**Share of In replaced by Ga and the lattice parameter a of In3AsP2 (P4mm)**

Target: a lattice parameter a of 3.997 Å ± 0.020 Å for In3AsP2 (P4mm), by adjusting the share of In replaced by Ga. Calculations: PBE, VASP 6.6.1. Runs are restricted to 0, 33.3, 66.7 and 100 %, and no other settings can be requested.

A first run at 33.3 % yields 3.908 Å. The result lies below the target. To find the direction, a second run at 0 % follows, giving 3.997 Å. This matches the target of 3.997 Å within tolerance. The search stops after two runs.